For Co2Ni2CuPd (P3m1), the aim is to locate the strain along [0001] under uniaxial stress at which the transverse strain equals -0.202 % within 0.040 %. The runs below were done with MACE-MPA-0 in MACE. For this question the available runs cover -2, -1, +1 and +2 % only.

At -1 %, the starting point, the calculation yields 0.225 %. Given that a crystal that is stretched in one direction usually shrinks across it, a result that is too high calls for a move toward +1 %. The run there gives -0.203 %. The result lies within the allowed deviation from the target, so the search ends after two runs.